In this exercise, we look for the biaxial strain in the (001) plane at which PdSe (P4_2/m) has a volume per atom of 19.744 Å³, to within 0.050 Å³. The calculations use PET-OMAD-S in UPET 0.3.1. The settings you can choose from are -3, -1.5, 0, +1.5 and +3 %, and nothing in between can be run.

Our first run is at 0 %. The result is 19.453 Å³. So far the value is too low. Since stretching a crystal usually gives it more volume, the next run uses +1.5 %, which gives 19.713 Å³. This is within the tolerance, so the search ends here.